A density of states near the Fermi level of 0.7 states/eV per atom, within 0.1 states/eV per atom, was sought among 8 crystals of space group Pm-3n by calculating one candidate at a time with MS2 in VASP 6.6.1. The structures used had been relaxed beforehand with PBEsol.

Each candidate's mean atomic mass, known beforehand, is shown below.

| candidate | mean atomic mass (u) |
|---|---|
| Zr3Au | 117.66 |
| Nb3Os | 117.24 |
| V3Sn | 67.88 |
| Ta3Au | 184.95 |
| V3Ge | 56.36 |
| Ti3Sb | 66.34 |
| Nb3Ir | 117.73 |
| V3Si | 45.23 |

In the search, use was made of the tendency, seen in earlier results for crystals of space group Pm-3n, of a higher mean atomic mass to go mostly with a lower density of states near the Fermi level. For V3Ge, the first candidate, the calculation gave 1.4 states/eV per atom. As the value exceeded the target, Nb3Ir, whose mean atomic mass is higher at 117.73 u, was calculated next and gave 0.6 states/eV per atom. The search ended with Nb3Ir, whose value of 0.6 states/eV per atom meets the target of 0.7 states/eV per atom.